I search for the thickness of a film with (101) faces that brings the mean nearest-neighbour distance of Ta2Co (I4/mcm) to 2.506 Å ± 0.002 Å, calculating with MACE-MPA-0 in MACE. The settings I can compute are limited to 3.8, 5.7, 7.6 and 9.5 Å.

My first run is at 9.5 Å. It gives 2.516 Å.

My first run used the setting at one end of the range, and its result came out too high. That leaves only settings on one side, so I ran 7.6 Å next, which gives 2.505 Å. The value is close enough to 2.506 Å, so I end the search after two runs.